The target is a minimum direct gap of 3.61 eV for SnO2 (rutile), with a tolerance of 0.02 eV. The setting varied is pressure, and each point is calculated with PBE0@PBE in GPAW. The calculations start from structures that had already been relaxed with PBEsol. The accessible settings are limited to 0, 1.5, 3 and 6 GPa.

We start at 0 GPa and obtain 3.44 eV. Since the first run, at the extreme setting, came out too low, the search can only move in one direction. 1.5 GPa comes next and gives 3.52 eV. A straight line through the last two results puts the target near 3.2 GPa. We run the nearest available setting, 3 GPa, and get 3.61 eV. This is within the tolerance, so the search ends after three runs.

The table gives every run in the order of execution.

```
pressure (GPa)  minimum direct gap (eV)
0                                  3.44
1.5                                3.52
3                                  3.61
```